We ask at which biaxial strain in the (0001) plane the mean nearest-neighbour distance of CaLiGaAs2 (P3m1) reaches 2.5282 Å, within 0.0020 Å. PBEsol calculations in Quantum ESPRESSO answer this. Calculations are available only at -3.6, -2.4, -1.2 and 0 %.

At 0 %, the result is 2.5639 Å.

So far the value is too high. The next setting is -1.2 %, chosen because stretching a crystal usually moves its atoms apart. It gives 2.5519 Å.

Drawing a straight line through the last two results points to about -3.6 %. At the nearest setting, -3.6 %, the result is 2.5287 Å.

This is within the tolerance of the target, so the search stops.

The following table gives every run in sequence.

```
strain (%)  mean nearest-neighbour distance (Å)
0                                        2.5639
-1.2                                     2.5519
-3.6                                     2.5287
```